## Search over pressure for a target density of NaLaTi2O6 (P4/mmm)

This search looks for the pressure that gives NaLaTi2O6 (P4/mmm) a density of 5.166 g/cm³ ± 0.010 g/cm³. The runs are made with SevenNet-0 in SevenNet. Results can be obtained at 0, 2.5, 5, 7.5 and 10 GPa only.

The first run is at 7.5 GPa and gives 5.106 g/cm³. So far the value is too low. It is known that pressure raises the density. This points to 10 GPa as the next setting. The result is 5.167 g/cm³. This matches the target of 5.166 g/cm³ within the tolerance. The search stops here.